The ionisation energy of 9 single layers is calculated one candidate after another with HSE06@PBE in GPAW, until one is within 0.1 eV of 5.6 eV. Structural relaxation had been carried out beforehand with LDA. The table below lists the band gap of each candidate, taken from earlier calculations.

| candidate | band gap (eV) |
|---|---|
| WMo3Se2S6 | 2.39 |
| BiSbSe3 | 0.99 |
| GeBi2Te2S2 | 0.58 |
| AlN | 4.13 |
| BiSb3Se6 | 1.00 |
| BN | 5.62 |
| BiSb3S6 | 1.23 |
| WMoS4 | 2.42 |
| GaN | 3.70 |

The choice was guided by earlier results for single layers, in which a larger band gap mostly comes with a higher ionisation energy.

For the first candidate, BiSb3S6, the result is 6.1 eV. The value exceeds the target. Next is GeBi2Te2S2, whose band gap is smaller, at 0.58 eV. The result is 5.2 eV. A straight line through the last two results puts the target at a band gap of about 0.87 eV. Of the crystals left, BiSbSe3 comes nearest, at 0.99 eV, and gives 5.7 eV. Since the result agrees with 5.6 eV, this crystal is the one that was looked for.